Search across 13 films with (11-20) faces. Target electron affinity: 3.7 eV ± 0.1 eV. Each candidate is run with PBEsol in GPAW. Band gap of the candidates, from earlier calculations:

<table>
<tr><th>candidate</th><th>crystal structure</th><th>film</th><th>band gap (eV)</th></tr>
<tr><td>TiSi3C4(11-20)</td><td>P3m1</td><td>6.3 Å</td><td>0.988</td></tr>
<tr><td>Ge5Sn(11-20)</td><td>P3m1</td><td>4.1 Å, H-capped</td><td>1.667</td></tr>
<tr><td>Mg3HgTe2S2(11-20)</td><td>P3m1</td><td>10.8 Å</td><td>1.568</td></tr>
<tr><td>CdPbSe2(11-20)</td><td>R-3m</td><td>6.2 Å</td><td>0.219</td></tr>
<tr><td>BiP(11-20)</td><td>R3m</td><td>10.2 Å</td><td>0.251</td></tr>
<tr><td>CaMgTe2(11-20)</td><td>P3m1</td><td>7.1 Å</td><td>2.444</td></tr>
<tr><td>Na3YCl6(11-20)</td><td>R-3</td><td>10.5 Å</td><td>4.397</td></tr>
<tr><td>AlCuTe2(11-20)</td><td>R-3m</td><td>4.0 Å</td><td>1.786</td></tr>
<tr><td>GeSnSeS(11-20)</td><td>R3m</td><td>4.0 Å</td><td>1.073</td></tr>
<tr><td>Al2AsP(11-20)</td><td>R3m</td><td>17.7 Å</td><td>0.897</td></tr>
<tr><td>Al3AsPN(11-20)</td><td>P3m1</td><td>3.7 Å</td><td>1.690</td></tr>
<tr><td>MgSiAs2(11-20)</td><td>P3m1</td><td>8.0 Å</td><td>0.617</td></tr>
<tr><td>CsInO2(11-20)</td><td>P6_3/mmc</td><td>5.1 Å</td><td>1.685</td></tr>
</table>

For films with (11-20) faces, a larger band gap has mostly gone with a smaller electron affinity in earlier results. That trend steers the selection.

Starting point MgSiAs2(11-20), result 4.3 eV.

The result is above target, so Mg3HgTe2S2(11-20), with a larger band gap of 1.568 eV, is next. It gives 3.7 eV.

Target met. This crystal ends the search after two runs.